For KI (rock salt), the task is to find the pressure at which the band gap comes to 5.425 eV, give or take 0.030 eV. The runs were done with HSE06@PBE in GPAW 26.7.0. The crystal structures themselves had been relaxed beforehand with a different method, r2SCAN. Keep in mind that we can only run the calculations at 0, 1.5, 3 and 4.5 GPa, so the answer has to be one of those settings.

Starting at 3 GPa, the value is 5.258 eV. That lies below the target, and from one run there is no way to know the right direction. So I checked 0 GPa, and it gives 4.828 eV. The last two points, joined by a straight line, hit the target at about 4.2 GPa. The nearest setting to that is 4.5 GPa, which comes out at 5.411 eV. This result is within the tolerance, which ends the search.